# Determination of the pressure at which NiAs (NiAs type) reaches a specified volume per atom

The aim is to determine the pressure for which NiAs (NiAs type) attains a volume per atom of 13.598 Å³, within a tolerance of 0.030 Å³. The calculations are carried out in Quantum ESPRESSO 7.5 with PBEsol. Calculations are available only at the following settings: 0, 2, 4 and 8 GPa.

The first run, at 2 GPa, gives 13.772 Å³. So far the result is too high. It is known that pressure lowers the volume per atom. The search therefore moves to 8 GPa, which yields 13.323 Å³. Linear estimation from the two latest results suggests a setting of about 4.3 GPa. The nearest one available, 4 GPa, returns 13.606 Å³. With 13.606 Å³ at 4 GPa, the target is reached. The search required three runs.

The table that follows gathers all of the runs described above, in their original order.

```
pressure (GPa),volume per atom (Å³)
2,13.772
8,13.323
4,13.606
```